Strain along [0001] under uniaxial stress as a means of fixing the volume per atom of SiC (P6_3mc)

Aim: to find the strain along [0001] under uniaxial stress at which the volume per atom of SiC (P6_3mc) reaches 10.34 Å³, within 0.01 Å³. Method: PBEsol calculations in ABINIT 10.8.3. No setting other than -0.8, 0, +0.8 and +1.6 % can be used in the runs.

An initial run at 0 % returns 10.32 Å³. At this stage the result is too low, and stretching a crystal usually gives it more volume. Setting +0.8 % is therefore run next. It gives 10.38 Å³. No setting meets the tolerance. The target of 10.34 Å³ lies between the results for the neighbouring settings 0 % and +0.8 %, but neither result is close enough. The nearer is 0 %, with 10.32 Å³. A straight line between the two results reaches the target at about +0.27 %.